At which strain along [001] under uniaxial stress does the volume per atom of AlGa2In3N6 (Cm) reach 13.57 Å³, within 0.01 Å³? To answer this, calculations with PBE in VASP are run at several settings. Runs can be made at -1, -0.5, 0, +0.5 and +1 %, but not at values in between or beyond these.

Starting at 0 %, we obtain 13.63 Å³.

The result up to this point is too high. It is known that stretching a crystal usually gives it more volume, so the setting has to be shifted accordingly, and with −1 % the calculation gives 13.57 Å³.

The result is close enough to the target value of 13.57 Å³ to fall within the tolerance, and the search is complete after two runs.